At what thickness of a film with (11-20) faces does NbMoN2 (P-6m2) have a mean nearest-neighbour distance of 2.085 Å, to within 0.003 Å? I find out with calculations in VASP, using PBEsol. Only the settings 4.4, 5.9, 7.3 and 8.8 Å are open to calculation.

The run at 5.9 Å comes first and gives 2.064 Å. Too low. To find the direction I need a second point, and at 8.8 Å I obtain 2.086 Å. The result falls inside the tolerance, and I stop the search at this point.